We searched 14 crystals of space group I-42m for one with an effective hole mass of 1.163 mₑ (within 0.040 mₑ). Candidates were calculated one after another with r2SCAN in GPAW.

Each candidate's band gap had been calculated earlier. These values are given below.

```
candidate   band gap (eV)
In3TlS4               0.4
CaCu2GeSe4            1.0
CaZn3O4               1.9
SrHfAl2O6             3.7
Mg2AlCuTe4            1.9
Na2SrSiS4             3.6
ZnAg2GeS4             1.0
Hf2TiSnO8             2.7
CdAg2SiS4             1.4
Zn2AlAgS4             2.4
Ga2CdSiAs4            0.8
AlGaIn2Sb4            0.6
SrCaZr2O6             4.3
Al4As3P               1.7
```

The choice followed earlier results for crystals of space group I-42m, in which a larger band gap was mostly accompanied by a larger effective hole mass. The search began with Al4As3P. Its effective hole mass was 0.289 mₑ. Too low. The next candidate, Na2SrSiS4, had a larger band gap of 3.6 eV and came out at 1.245 mₑ. Since the result was too high, we chose Hf2TiSnO8, with a smaller band gap (2.7 eV). Its result was 1.897 mₑ. For Hf2TiSnO8, the value moved away from the target, which showed that the band gap was not the only factor. We carried on with the search. Since the result was too high, we chose CaZn3O4, with a smaller band gap (1.9 eV). Its result was 1.150 mₑ. The result was within the tolerance, and the search ended with this crystal.